Using PBE in VASP 6.6.1, we search for the pressure that gives TiCu2PbO4 (I-4m2) a volume per atom of 11.5 Å³, within 0.1 Å³. The choice is limited to 0, 5, 10 and 20 GPa, because runs were possible only at these settings.

We start at 0 GPa, which gives 13.2 Å³.

Up to this point the value was too high. It is known that pressure lowers the volume per atom, so the search moved to 5 GPa and obtained 12.7 Å³.

A linear estimate from the last two runs puts the target at about 17.0 GPa, so the next run is at 20 GPa, the nearest setting available. It gives 11.6 Å³.

This meets the target within the tolerance, which ended the search.